Finding the biaxial strain in the (001) plane that gives MnCdTeSe (Cm) a chosen volume per atom

At what biaxial strain in the (001) plane does the volume per atom of MnCdTeSe (Cm) reach 28.944 Å³, to within 0.020 Å³? We answer this with calculations using PBEsol in VASP 6.6.1. The runs are restricted to -1.5, -1, -0.5 and 0 %, and no other settings can be used.

The first calculation is made at 0 % and gives 29.089 Å³.

The current value is too high, and stretching a crystal usually gives it more volume. This points towards -0.5 %, where the result is 28.950 Å³. That is within the tolerance, so the search finishes after two runs.